Suppose we need ZnS (P6_3mc) with a mean nearest-neighbour distance of 2.318 Å, within 0.002 Å. Which pressure achieves this? Calculations with PET-MAD-S 1.6 in UPET 0.3.1 will tell. Calculations are available only at the following settings: 0, 1.5, 3 and 4.5 GPa.

We begin at 0 GPa and obtain 2.334 Å.

So far the result is too high. We know that pressure usually brings the atoms closer together. Following that, the next run uses 3 GPa and yields 2.306 Å.

Fitting a straight line to the last two results puts the target at roughly 1.7 GPa. Running at 1.5 GPa, the nearest setting, gives 2.319 Å.

We have reached the target of 2.318 Å within the tolerance, so we stop.